Cs2AgBiCl6 (Fm-3m): adjusting biaxial strain in the (111) plane to obtain a required mean nearest-neighbour distance

The mean nearest-neighbour distance of Cs2AgBiCl6 (Fm-3m) is to be brought to 2.9367 Å, within 0.0020 Å, by adjusting the biaxial strain in the (111) plane. All runs use CHGNet 0.3.0 in the chgnet package. Calculations are available only at the following settings: -3.6, -2.4, -1.2 and 0 %.

The search begins at 0 %, which gives 2.9586 Å. At this stage the result is too high. It is known that stretching a crystal usually moves its atoms apart. The search therefore moves to −1.2 %, where the value is 2.9472 Å. The straight line through the previous two results meets the target at about −2.3 %. Taking the nearest available setting, −2.4 %, the value obtained is 2.9360 Å. The value is sufficiently close to the target of 2.9367 Å, and the search is complete after three runs.

For reference, every run from the preceding account is given below in the sequence in which it was made.

\begin{tabular}{lr}
\hline
strain (\%) & mean nearest-neighbour distance (Å) \\
\hline
0 & 2.9586 \\
-1.2 & 2.9472 \\
-2.4 & 2.9360 \\
\hline
\end{tabular}